# Finding the volume per atom that gives Ge (diamond) the wanted pressure

This search looks for the volume per atom that brings the pressure of Ge (diamond) to -1.2 GPa, within 0.6 GPa, using HSE06 in VASP. The settings open to us are limited to 21.282, 22.694, 22.831, 22.853, 22.996 and 23.997 Å³.

At 22.996 Å³ the result is -0.1 GPa. Current result too high, and a smaller volume means a higher pressure, so the search moves to 23.997 Å³. Result: -2.9 GPa. Neither 22.996 Å³ nor 23.997 Å³ is within the tolerance, although -1.2 GPa falls between their results and no available setting lies between them. Best: 22.996 Å³, -0.1 GPa. Interpolating linearly gives about 23.389 Å³.